We looked for a crystal among 15 crystals of space group R3m whose minimum optical phonon frequency is 105 cm⁻¹, with a tolerance of 3 cm⁻¹. Each candidate was calculated in turn with PET-OMat-S in UPET. We start from the bulk moduli of the candidates, which were calculated before:

| candidate | bulk modulus (GPa) |
|---|---|
| Ga5Bi2Sb3 | 38 |
| Al5Sb4As | 51 |
| BeCdSeS | 57 |
| Si3Ge3SnC | 78 |
| Al2TeC | 59 |
| Cu3Ag2BrCl4 | 40 |
| Ti3V2C2N3 | 267 |
| AlGa4As5 | 61 |
| Li4CuAgBi2 | 42 |
| ZnAlSbSe | 49 |
| CoPtRu2Si8 | 161 |
| Si7Sn3 | 63 |
| GeSnTeS | 30 |
| AlGa4As2P3 | 70 |
| ZrTi2Cr2N5 | 235 |

Among crystals of space group R3m, earlier results show that a higher minimum optical phonon frequency is mostly found where the bulk modulus is higher. This guided our choice.

First we calculated Al5Sb4As: 38 cm⁻¹.

That falls short of the target. Moving to a higher bulk modulus, we tried ZrTi2Cr2N5 at 235 GPa, which gives 99 cm⁻¹.

Following a straight line through the last two points, the target should be at a bulk modulus of roughly 253 GPa. Ti3V2C2N3 (267 GPa) is the closest remaining candidate, and it gives 107 cm⁻¹.

That is close enough, so this is the one.